For GaN (wurtzite), which shear strain between [1-100] and [11-20] gives a band gap of 2.202 eV, within 0.010 eV? We answer this with calculations in the unnamed code, using r2SCAN. Runs are possible at 0, +2.25, +4.5 and +6.75 % and at no other settings.

Starting at 0 %, we obtain 2.351 eV.

With the first setting already at the limit of the range and its result too high, every remaining candidate lies on one side. Next in line is +4.5 %, with a result of 2.202 eV.

Since this is close enough to 2.202 eV, the search ends at this point.